**Picking one of the crystals of two elements by its density**

Among 9 crystals of two elements, which one has a density close to 4.549 g/cm³? We accept anything within 0.200 g/cm³. Each run is an LDA calculation in CP2K 2026.2.

The mean atomic mass is available for all candidates. Here are the values:

```
candidate	structure	mean atomic mass (u)
SiS2	P3_221	30.7
Na3Sb	P6_3/mmc	47.7
ZrS2	Pca2_1	51.8
SiS2	CdI2 type	30.7
MoN	WC type	55.0
Ni3S2	R32	48.0
MoTe2	R3m	117.0
InSi	I-4m2	71.5
TiSe2	CdI2 type	68.6
```

We can lean on earlier results for crystals of two elements. In those, the density is mostly higher where the mean atomic mass is higher. So we pick candidates with that in mind.

The first candidate is SiS2 (P3_221). Its density comes out at 2.528 g/cm³. The value is below the target. Next comes a crystal with a higher mean atomic mass: ZrS2, at 51.8 u. Its result is 4.536 g/cm³. This is close enough to 4.549 g/cm³. So this crystal is the one we wanted.